We look for the pressure at which TaIrO4 (P2_1/c) has a volume per atom of 10.05 Å³. A deviation of up to 0.03 Å³ is accepted. Each run is an r2SCAN+D3(BJ)-ATM calculation with the unnamed code. Runs can be done at 0, 5, 10, 15 and 20 GPa and nowhere else. Any answer has to come from one of these settings.

At 0 GPa, the first calculation gives 10.22 Å³.

The search stands at a value that is too high. It is known that pressure lowers the volume per atom. Following that, the next setting is 10 GPa. It gives 9.91 Å³.

A straight line through the last two points hits the target near 5.5 GPa. Running at 5 GPa, the closest setting, gives 10.06 Å³.

The result falls within the tolerance. The search is done, with three runs in total.